At which biaxial strain in the (001) plane does the in-plane stress of HfCo2Si2 (I4/mmm) reach 3.667 GPa, within 0.500 GPa? Calculations with PBEsol in VASP answer this. At settings other than -1.6, -0.8, +0.8 and +1.6 %, no runs can be done.

At +1.6 %, the first run gives 4.995 GPa.

The value so far is too high. Since more stretching needs more tensile stress, the next run moves to +0.8 %, which gives 2.667 GPa. The search ends without a match. Results for +0.8 % and +1.6 %, which are neighbours among the available settings, lie on either side of 3.667 GPa, yet both fall outside the tolerance. The nearer one is +0.8 %, with 2.667 GPa. Linear interpolation puts the target at roughly +1.14 %.